Among 10 films that contain tin, I looked for one with a work function of 2.67 eV (within 0.03 eV), calculating the candidates one after another with PBEsol in the unnamed plane-wave code.

Here are the values of mean nearest-neighbour distance for the candidates, all from earlier calculations:

```
candidate,crystal structure,film,mean nearest-neighbour distance (Å)
InSnBi(100),I4mm,5.4 Å,3.156
Na3Sn(100),I4/mmm,4.8 Å,3.163
CuAgSn(001),I4/mmm,6.6 Å,2.766
TiCu6Sn(001),–,"10 Å, Ti at the surface",2.521
AuSn2(001),Pbca,5.9 Å,2.669
AuSn4(010),Ccce,5.9 Å,2.824
ZrTiSn2(100),Pmn2_1,8.5 Å,2.805
GaFe6Sn(0001),–,"8 Å, Ga at the surface",2.478
CuAuSn2(11-20),P-6m2,8.5 Å,2.616
Ni3Sn2Sb2(001),C2/m,10.2 Å,2.542
```

The choice of candidates is guided by earlier results for films that contain tin, in which a larger mean nearest-neighbour distance has mostly gone together with a smaller work function. The first candidate is AuSn4(010), and its work function comes out at 3.77 eV. The result is too high, so a crystal whose mean nearest-neighbour distance is larger comes next. That is Na3Sn(100) (3.163 Å), which gives 2.69 eV. Since this meets the target value 2.67 eV, the search is finished.